### Finding the share of Y replaced by Pb at which YS (rock salt) reaches a target density

The question addressed here is the share of Y replaced by Pb needed for the density of YS (rock salt) to reach 6.0 g/cm³ within 0.1 g/cm³. It is answered by PBEsol calculations run in SIESTA 5.4.2. Calculations are available only at 0, 25, 50, 75 and 100 %.

The first run, at 100 %, gives 7.6 g/cm³. A value that is too high at the extreme setting of the range leaves only one direction open. The search continued with 50 % and obtained 6.4 g/cm³.

A straight line through the last two runs reaches the target at about 33 %. The nearest available setting is 25 %, which gives 5.7 g/cm³. The neighbouring settings 25 % and 50 % give results on either side of 6.0 g/cm³, both outside the tolerance. No setting in the search satisfies it. The best available is 25 %, with 5.7 g/cm³, while a linear estimate puts the target at about 36 %.